Among 12 crystals that contain arsenic, we seek a crystal whose Young's modulus equals 115.5 GPa to within 3.0 GPa. Candidates are calculated one after the other with PET-MAD-S 1.6, using UPET 0.3.1. Earlier calculations provide the mean nearest-neighbour distance for all candidates. These values are collected below.

\begin{tabular}{lr}
\hline
candidate & mean nearest-neighbour distance (Å) \\
\hline
In4SbAsP2 (P-42m) & 2.6192 \\
Al2In4As5P (P3m1) & 2.5229 \\
Ba4CdSnAs4 (Cm) & 2.9427 \\
InBAsP (P3m1) & 2.1518 \\
Ga2InAsN2 (P3m1) & 2.0975 \\
Al3In2SbAs4 (R3m) & 2.5074 \\
Ba4Cu4SbAsP2 (Imm2) & 2.7666 \\
TaNb3As4P4 (Cm) & 2.5245 \\
Al5AsP4 (R3m) & 2.3780 \\
Ga2InSb2As (Cm) & 2.5680 \\
Al3Ga2As5 (R3m) & 2.4563 \\
In3As2P (Imm2) & 2.5864 \\
\hline
\end{tabular}

Earlier results for crystals that contain arsenic show that those with a larger mean nearest-neighbour distance mostly have a lower Young's modulus. This guides the choice of the next candidate.

1. Starting with In3As2P, one obtains 67.3 GPa.
2. This is too low, so a crystal with a smaller mean nearest-neighbour distance is taken next: Al3Ga2As5, with a mean nearest-neighbour distance of 2.4563 Å. It gives 99.9 GPa.
3. Joining the two most recent results by a straight line indicates a mean nearest-neighbour distance of about 2.3940 Å. Among those left, Al5AsP4 (2.3780 Å) lies nearest and gives 115.1 GPa.

This is the crystal that was looked for, and the search stops here.